Finding the biaxial strain in the (10-10) plane that gives LaSc2GaO6 (R3) a chosen minimum direct gap

At which biaxial strain in the (10-10) plane does the minimum direct gap of LaSc2GaO6 (R3) reach 4.262 eV, within 0.005 eV? We answer this with PBE calculations in VASP. The setting must come from the list -3.6, -2.4, -1.2 and 0 %, as these are the only values at which a run is possible.

The search opens with a run at 0 %. It yields 4.356 eV. With the first run at the outermost setting and its value too high, all remaining settings lie on a single side. The calculation therefore continues with -2.4 %, which yields 4.301 eV. The last two runs, joined by a straight line, point to roughly -4.1 %. We choose -3.6 %, the nearest available setting, and find 4.262 eV. With this value inside the tolerance, the search stops. It takes three runs in all.